The question is which of 16 crystals that contain barium has an elastic constant C44 of 18.03 GPa, within 3.00 GPa. I calculated the elastic constant C44 for one candidate at a time, with MACE-MPA-0 in MACE.

Each candidate's formation energy is known from earlier calculations, as follows:

```
candidate   structure  formation energy (eV/atom)
Ba3Au2O6       I4/mmm                       -1.57
Ba2TaPbO6      P4/mmm                       -2.53
BaMnBiP        I4/mmm                       -0.54
Ba3GaO5        I4/mcm                       -2.41
BaAu4As2         R-3m                       -0.30
BaPbSO6         F-43m                       -1.25
BaSrTiNbO6     P4/nmm                       -3.09
BaNb2SnO6      P4/mmm                       -2.45
Ba2TiSnO6       Fm-3m                       -2.78
BaMg2Bi2        P-3m1                       -0.61
Ba2CaHf3O9     P4/mmm                       -3.49
BaGaNi2Si        I4mm                       -0.44
BaMgSe2          R-3m                       -1.55
BaBe2As2       I4/mmm                       -0.62
Ba3CaAs2O      P4/mmm                       -1.32
Ba2HfNbO6      P4/mmm                       -3.20
```

Earlier results tell us something about crystals that contain barium. When the formation energy is higher, the elastic constant C44 is mostly lower. I relied on that.

BaSrTiNbO6 came first. Its elastic constant C44 is 80.32 GPa.

That is too high. So the next candidate has a higher formation energy: BaBe2As2, at -0.62 eV/atom. It gives 33.69 GPa.

The value is too high. Next came BaAu4As2, with a higher formation energy of -0.30 eV/atom. That gives 4.73 GPa.

The linear estimate from the last two results points to a formation energy near -0.45 eV/atom. The closest remaining candidate is BaGaNi2Si, with -0.44 eV/atom. Its result is 15.97 GPa.

That matches the target of 18.03 GPa. The search ends with this crystal, after four runs.